**Tuning the elastic constant C12 of TiNi2Sn (Heusler) by pressure**

For TiNi2Sn (Heusler) we search for the pressure that gives an elastic constant C12 of 172.9 GPa within 2.0 GPa. Each run is a PBEsol calculation in VASP. The setup allows runs at 0, 2, 4, 6 and 8 GPa and at nothing in between.

We start at 6 GPa and get 189.4 GPa. Above target. To learn which way the value moves, we run at 4 GPa as well and obtain 180.9 GPa. Fitting a straight line to the last two runs gives an estimate of about 2.1 GPa. We take 2 GPa, as close as we can get, and obtain 172.3 GPa. This is close enough to the target of 172.9 GPa, and the search stops after three runs.